For Si3Sn (P-4m2), the strain along [110] under uniaxial stress is sought at which the volume per atom equals 24.137 Å³, with a tolerance of 0.010 Å³. The values are obtained from calculations with PBE in the unnamed plane-wave code. The set of permitted settings comprises 0, +0.75, +1.5 and +2.25 % and nothing beyond these.

At 0 %, the first run produces a value of 23.891 Å³. It is known that stretching a crystal usually gives it more volume. As the value at this stage is too low, the search proceeds to +0.75 %, which gives 23.969 Å³. A straight line through the last two runs reaches the target at about +2.37 %. The nearest available setting is +2.25 %, which gives 24.130 Å³. The value falls within the accepted tolerance, which brings the search to an end after three runs.